This section asks which share of Mg replaced by Sc gives MgB2 (P6/mmm) a longitudinal speed of sound of 10.94 km/s, within 0.02 km/s. Each run is a PBEsol calculation in VASP. We can run calculations at 0, 25, 50, 75 and 100 %, and at no other settings.

We start at 50 %, which gives 11.10 km/s. This is too high, and a single run does not show which way to go, so a second run follows at 75 %. It gives 11.12 km/s.

The last step went the wrong way, so the next run is at 0 %, on the other side. It gives 10.93 km/s. This meets the tolerance, and the search ends here, having taken three runs in total.